# Finding a target minimum optical phonon frequency among crystals of space group R-3

We search 11 crystals of space group R-3 for a minimum optical phonon frequency of 293.87 cm⁻¹ within 8.00 cm⁻¹, running LDA in VASP on one candidate after another. The table below lists the known mean atomic mass of each candidate.

| candidate | mean atomic mass (u) |
|---|---|
| YAlO3 | 33 |
| MgTiO3 | 24 |
| La2LuAlO6 | 58 |
| MgSiO3 | 20 |
| ScAlO3 | 24 |
| Ba2LaTaO6 | 69 |
| Sc3AlO6 | 26 |
| CsAsF6 | 40 |
| Li2MoSnO6 | 32 |
| MgGeO3 | 29 |
| Si | 28 |

Earlier results show a trend within crystals of space group R-3. A higher mean atomic mass mostly comes with a lower minimum optical phonon frequency, which points to the next candidate.

The first candidate is YAlO3, with a minimum optical phonon frequency of 183.91 cm⁻¹.

That is too low, so the next candidate has a lower mean atomic mass: MgSiO3, at 20 u. It gives 295.83 cm⁻¹.

This crystal fits the target of 293.87 cm⁻¹, and the search stops here.